To find the share of Sn replaced by Ti for which the Debye temperature of SnO2 (I4_1/amd) is 364.49 K (within 10.00 K), I ran a series of MACE-MPA-0 calculations in MACE 0.3.16. Only 0, 25, 75 and 100 % can be used as settings.

I started at 75 %, which gives 499.46 K. Because the result is too high and a single point gives no direction, the next run was at 0 %. It yields 370.42 K. The value is within the tolerance, so the search was complete after two runs.